Target: a mean nearest-neighbour distance of 2.471 Å for Si3Sn2 (Imm2), within 0.001 Å. The setting to vary is the biaxial strain in the (100) plane. All runs use MACE-MPA-0 in MACE. Settings are fixed in advance. They are -1, -0.5, 0, +0.5 and +1 %, and runs are possible at these only.

At 0 %, the first calculation gives 2.475 Å.

So far the result is too high. Since stretching a crystal usually moves its atoms apart, the search moves to −0.5 %. That run gives 2.471 Å. This lies within the tolerance. The search took two runs.